Which of 10 crystals that contain oxygen has a shear modulus of 111.2 GPa, within 3.0 GPa? The shear modulus is calculated with MACE-MPA-0 in MACE 0.3.16, one candidate at a time.

Earlier calculations provide the formation energy for every candidate, as listed in the table.

| candidate | formation energy (eV/atom) |
|---|---|
| KCuO (P4/mmm) | -0.956 |
| Li8SnPbO8 (Amm2) | -1.850 |
| Sr2TiRuO6 (P4/mbm) | -2.613 |
| CaSnO3 (cubic perovskite) | -2.230 |
| LaTi2AgO6 (P4/mmm) | -2.875 |
| Mg2SiO4 (spinel) | -2.892 |
| ZnGa2In2CdO8 (Pm) | -1.727 |
| MgRh2O4 (spinel) | -1.396 |
| Ba2GeSnO6 (P4/mmm) | -2.263 |
| ZnAg2O2 (P2_1/c) | -0.628 |

Since earlier results for crystals that contain oxygen show that those with a higher formation energy mostly have a lower shear modulus, the formation energy of each candidate offered a guide to where its shear modulus would lie.

1. Starting with MgRh2O4, the calculation gives 35.3 GPa.
2. This is too low, so a crystal with a lower formation energy is next: Mg2SiO4, whose formation energy is -2.892 eV/atom. It gives 109.1 GPa.

This is the crystal sought, since its result meets the target of 111.2 GPa.